**Finding the biaxial strain in the (001) plane at which Ni2Cu3 (C2/m) reaches the wanted volume per atom**

This report tracks a search for the biaxial strain in the (001) plane that brings the volume per atom of Ni2Cu3 (C2/m) to 11.668 Å³ within 0.020 Å³, using PBE in VASP. Runs are possible only at -2, -1, 0, +1 and +2 %.

The first run, at 0 %, gives 11.462 Å³.

The value so far is too low. Since stretching a crystal usually gives it more volume, the next run used +1 %, which gave 11.567 Å³.

By a straight line through the last two points, the target lies near +2.0 %. At +2 %, the closest available, the result is 11.667 Å³.

This is within tolerance of the target, so the search ends.